I looked for the pressure at which the lattice parameter c of ZrHf3 (Pmm2) reaches 5.472 Å, within 0.002 Å, by calculating it with PBEsol in the unnamed plane-wave code. Only 0, 0.5, 1 and 2 GPa can be used as settings.

At 0 GPa, the first calculation yields 5.480 Å. At this point the result was too high. It is known that pressure usually shortens the lattice parameters, so the next run used 0.5 GPa and gave 5.472 Å. This falls within the tolerance, which ends the search after two runs.